The band gap of Ta2O5 (Cmmm) is calculated at several values of strain along [001] under uniaxial stress with LDA in SIESTA, until it reaches 1.875 eV to within 0.008 eV. Runs can be carried out at 0, +1.5, +3 and +4.5 %, and nowhere in between.

Starting at 0 %, the result is 1.973 eV. A value above the target from the first run, taken at an end of the range, leaves only one direction open. Next in that direction is +3 %, with a result of 1.877 eV. That is close enough to the target of 1.875 eV, and the search stops after two runs.